The volume per atom of W4SeS7 (R3m) is to reach 17.70 Å³, within 0.03 Å³, by a suitable choice of biaxial strain in the (0001) plane. Calculations with PBE+D3(BJ) in the unnamed code find it. We may compute the crystal at -1, -0.5, 0, +0.5 and +1 % and at no other setting.

We begin at -1 % and obtain 17.45 Å³.

With the value too low and given that stretching a crystal usually gives it more volume, the search moves to 0 %. Result: 17.71 Å³. This is within the tolerance, and the search stops here, after two runs.